**Finding a suitable density among crystals of three elements**

The question addressed here is which of 13 crystals of three elements reaches a density of 12.63 g/cm³, allowing a deviation of 0.30 g/cm³. Candidates were calculated singly with PET-OMat-S in UPET.

The table below lists the mean atomic mass of each candidate, which is already known.

| candidate | structure | mean atomic mass (u) |
|---|---|---|
| TiAlCu2 | P4/mmm | 50.5 |
| Li4SeS3 | P3m1 | 25.4 |
| Ta3Si5Ge | C2 | 84.0 |
| FePO4 | P3_121 | 25.1 |
| ScTaH2 | Pmmm | 57.0 |
| Al2Co3Cu3 | R-3m | 52.7 |
| TaCoCu | Cmcm | 101.1 |
| Cr2CuS4 | spinel | 42.3 |
| ScInN2 | P4/mmm | 46.9 |
| Rb2SnBr6 | Fm-3m | 85.5 |
| ZrWSi | P3m1 | 101.0 |
| In3AsP2 | P-4m2 | 80.2 |
| FeCo6Pd | Pmm2 | 64.5 |

In earlier results for crystals of three elements, crystals with a higher mean atomic mass have mostly shown a higher density. This observation is used to choose among the candidates.

1. The search begins with Al2Co3Cu3, which gives 7.39 g/cm³.
2. As the result falls short of the target, the search moves to a higher mean atomic mass. The next candidate, TaCoCu (101.1 u), yields 12.73 g/cm³.

The result falls within the tolerance, so this crystal is the one that was looked for, and the search ends after two runs.